There are 11 crystals of space group C2/m to choose from. We want one with a Debye temperature of 293.9 K, give or take 20.0 K. Each candidate is calculated in turn with MACE-MPA-0+D3(BJ) in MACE.

One property is known from the start: the mean atomic mass. The table lists it for every candidate.

```
candidate,mean atomic mass (u)
ScAlO3,24
Sr4MgZnB4O12,31
La2YCu3O6,54
Ca2TaBiO6,57
Mg4ZnO5,24
MgZn6O7,38
Mg2ZnCdSe2S2,56
Mg2SiGeO6,25
Sc2Se3,65
ScZn2Al2InO8,34
Y2InN3,56
```

For crystals of space group C2/m, earlier results point one way. When the mean atomic mass is higher, the Debye temperature is mostly lower. That helps decide which candidate to try. MgZn6O7 comes first. It gives 537.5 K. Too high. Ca2TaBiO6 has a higher mean atomic mass, namely 57 u, so it comes next. It gives 382.2 K. To bring the value down, we need a higher mean atomic mass. Sc2Se3 has 65 u and gives 288.1 K. This crystal is the one that was sought, and the search stops.